The question here is at which pressure the mean nearest-neighbour distance of NiPt3Si3Ge (Pm) reaches 2.3837 Å, within 0.0020 Å. Calculations with PBE in CP2K 2026.2 answer it. Keep in mind that we can only run the calculations at 0, 4, 8 and 16 GPa, so the answer has to be one of those settings.

At 8 GPa, the starting point, the result is 2.3749 Å. The current result is too low, and pressure usually brings the atoms closer together. Putting those two together, the next setting to try was 0 GPa. It gave 2.3959 Å.

A straight line through the last two runs reaches the target at about 4.6 GPa. The nearest setting available is 4 GPa, which gives 2.3844 Å. That is within the tolerance, so the search stops here.